**Selecting one of the crystals that contain oxygen by its mean nearest-neighbour distance**

Our task is to find, among 9 crystals that contain oxygen, a crystal whose mean nearest-neighbour distance equals 2.1574 Å within 0.0200 Å. Calculations with rigid-ion Morse in LAMMPS are carried out for one candidate at a time. The mean atomic mass of each candidate is already known and is listed below.

| candidate | structure | mean atomic mass (u) |
|---|---|---|
| Ca2ZnO3 | P-3m1 | 32.3 |
| MgNi2O3 | P-3m1 | 31.6 |
| TiSn3O8 | P3m1 | 44.3 |
| Mg3ZnSi2O8 | R-3m | 23.0 |
| Mg3Ti2O7 | Cmc2_1 | 23.4 |
| Li2GeO3 | Cmc2_1 | 22.4 |
| SrZn3O4 | R-3m | 43.5 |
| Mg3ZnO4 | R-3m | 25.3 |
| SrSc2ZrO6 | I-42m | 36.5 |

Earlier results for crystals that contain oxygen show that those with a higher mean atomic mass mostly have a larger mean nearest-neighbour distance as well. This guides the choice of the next candidate. For MgNi2O3, the first candidate, the mean nearest-neighbour distance is found to be 2.1006 Å. This is too low, so a crystal with a higher mean atomic mass is taken next: SrSc2ZrO6, with a mean atomic mass of 36.5 u. It gives 2.1445 Å. This meets the requirement, and the search is complete after two runs.